Which of these 8 crystals of space group R-3m that contain oxygen has a band gap of 0.93 eV, within 0.10 eV? The band gap is calculated for one candidate at a time with AM05 in Quantum ESPRESSO 7.5. The structures come from an earlier relaxation with PBE. The table below gives the mean atomic mass of each candidate, which is known beforehand.

| candidate | mean atomic mass (u) |
|---|---|
| SiGeO4 | 27 |
| MnCdO2 | 50 |
| AgBiO2 | 87 |
| KBiO2 | 70 |
| NaBiO2 | 66 |
| SnSiO4 | 35 |
| Mg3ZnO4 | 25 |
| LiBiO2 | 62 |

Earlier results for crystals of space group R-3m that contain oxygen show that those with a higher mean atomic mass mostly have a smaller band gap. We use this to choose the next candidate. For LiBiO2, the first candidate, the calculation gives 1.12 eV. The last result sits above the target. Next comes NaBiO2, with its higher mean atomic mass of 66 u, and it gives 0.94 eV. That fits the target of 0.93 eV. The crystal is found after two runs.